For TiWO5 (Pmn2_1), the biaxial strain in the (001) plane is adjusted until the calculated band gap lies within 0.1 eV of 0.7 eV. All runs use r2SCAN in VASP 6.6.1. Calculations are available only at the following settings: -2.4, -1.2, 0, +1.2 and +2.4 %.

The search begins at 0 %, where the value obtained is 1.2 eV.

The value is above the target. To find which way the setting must move, a second run is made at +2.4 %, which gives 1.6 eV.

From the last two runs a linear estimate gives about −3.0 %, so the next run is at −2.4 %, the nearest setting to it. It returns 0.7 eV.

The deviation from 0.7 eV is within the tolerance. The search is complete after three runs.

The table gives every run in order of execution.

```json
[
  {"strain (%)": 0, "band gap (eV)": 1.2},
  {"strain (%)": 2.4, "band gap (eV)": 1.6},
  {"strain (%)": -2.4, "band gap (eV)": 0.7}
]
```